We want to find the biaxial strain in the (001) plane at which SiO2 (rutile) has a volume per atom of 7.71 Å³, give or take 0.02 Å³. To get there we run rev-vdW-DF2 calculations in VASP 6.6.1. Keep in mind that runs are possible only at -2, -1, 0, +1 and +2 %, and at no other setting.

The first run is at 0 %, and it gives 7.94 Å³. The result is too high. It helps to recall that stretching a crystal usually gives it more volume. Following that, we try −2 %, which gives 7.71 Å³. This result is close enough to the target of 7.71 Å³, which ends the search.